## Screening crystals of space group I-42d for a target value of mean nearest-neighbour distance

The task is to find one of 13 crystals of space group I-42d whose mean nearest-neighbour distance is 2.238 Å, within 0.030 Å. The mean nearest-neighbour distance is obtained from calculations with MACE-MPA-0 in MACE 0.3.16, made for a single candidate at a time.

The mean atomic mass is already known for every candidate and is listed in the table below.

```
candidate  mean atomic mass (u)
CoCl2                      43.3
ZnGeP2                     50.0
VS2                        38.4
GaCuTe2                    97.1
LiAlSe2                    48.0
ZnSnSb2                   106.9
TaNbGa2O8                  45.1
ZrS2                       51.8
Ga2GeS                     61.0
CdSiP2                     50.6
MnCdTe2                   105.6
CdGeN2                     53.3
AlAgTe2                    97.5
```

Among crystals of space group I-42d, a higher mean atomic mass has mostly gone together with a larger mean nearest-neighbour distance in earlier results. The search makes use of this tendency.

The first candidate is ZnGeP2, whose mean nearest-neighbour distance comes out as 2.363 Å. As the last result is too high, we move to VS2, whose mean atomic mass is lower at 38.4 u, and obtain 2.222 Å. With this value inside the tolerance, the crystal in question has been found.